For AlAs (zinc blende), the pressure is changed until the mean nearest-neighbour distance comes to 2.4768 Å, within 0.0010 Å. Method: PET-OMat-S. Program: UPET. Runs are available only at 0, 0.5, 1, 1.5 and 2 GPa.

At 0 GPa, the first run gives 2.4825 Å. The value is too high, and pressure usually brings the atoms closer together. So 1 GPa comes next. It gives 2.4706 Å. By a straight line through the last two results, the target lies near 0.48 GPa. So the next run is at 0.5 GPa. It gives 2.4765 Å. This meets the target of 2.4768 Å. No further runs.